Calculations with HSE03, run in the unnamed code, are used to find the biaxial strain in the (001) plane at which NaSr2LaTi4O12 (P-42m) has a band gap of 3.109 eV to within 0.005 eV. Structures come from an earlier relaxation with PBE. The available settings are limited to -1.6, -0.8, 0, +0.8 and +1.6 %.

First run: 3.046 eV at 0 %. This is too low, and one run does not show which way to move, so a second run is made at -1.6 %. It gives 3.110 eV. This is within the tolerance, so the search ends. Between the runs, exactly 3.109 eV corresponds to about -1.575 % by interpolation.